The band gap of SrLi2SiO4 (P3_121) depends on the pressure. We seek the setting that gives 5.01 eV, within 0.02 eV, using calculations with PBEsol in Quantum ESPRESSO. Only the settings 0, 5, 10 and 15 GPa may be used for runs. Intermediate values are not accessible.

We begin at 0 GPa, which yields 4.71 eV. The first run was placed at one end of the range of settings, and its result came out too low. Only settings on one side are left to try, so the search moves to 10 GPa, which gives 5.02 eV. This meets the target: at 10 GPa the value is 5.02 eV, which agrees with 5.01 eV within the tolerance. In all, two runs were needed. By interpolation between the runs, a value of precisely 5.01 eV would be expected at about 9.68 GPa.